Tuning the lattice parameter c of Si4SnC5 (P3m1) by pressure

Using Quantum ESPRESSO with PBE, we searched for the pressure that brought the lattice parameter c of Si4SnC5 (P3m1) to 13.102 Å, within a tolerance of 0.006 Å. Only the settings 0, 1.5, 3 and 6 GPa were available for the calculations.

The search began at 0 GPa, which gave 13.135 Å. The next step followed from the fact that pressure usually shortens the lattice parameters. Given that the value so far was too high, 3 GPa was evaluated and produced 13.072 Å.

A linear estimate from the last two runs placed the target near 1.6 GPa. The run at 1.5 GPa, the closest available setting, yielded 13.104 Å. This met the target of 13.102 Å within the tolerance, completing the search after three runs.